Searching crystals of space group I2_12_12_1 for a wanted band gap

The task is to pick, from 9 crystals of space group I2_12_12_1, one with a band gap of 1.64 eV, allowing 0.07 eV either way. The band gap of each candidate is calculated with PBE in GPAW 26.7.0, one at a time. The structures themselves come from an earlier relaxation with PBEsol, not from the method used for the properties. To guide the search, we can use the mean atomic mass of each candidate, which is already known and given in the table.

```
candidate,mean atomic mass (u)
SiGeSnN4,39.35
ZnSnAsP,72.50
AlAgTeSe,85.36
SiGePbC,79.98
ZnSnBiP,106.01
GeSeS,61.22
AlGaAsP,50.65
BeGeTeC,55.31
GaAgTeSe,96.04
```

Our choice was guided by earlier results for crystals of space group I2_12_12_1, which show that those with a higher mean atomic mass mostly have a smaller band gap.

1. Our first choice is SiGePbC, with a calculated band gap of 0.00 eV.
2. The result is below the target. Following the rule of thumb, we turn to a lower mean atomic mass and try SiGeSnN4 (39.35 u), which gives 1.69 eV.

This crystal is therefore the one we set out to find, with 1.64 eV as the target, and no further candidates needed checking.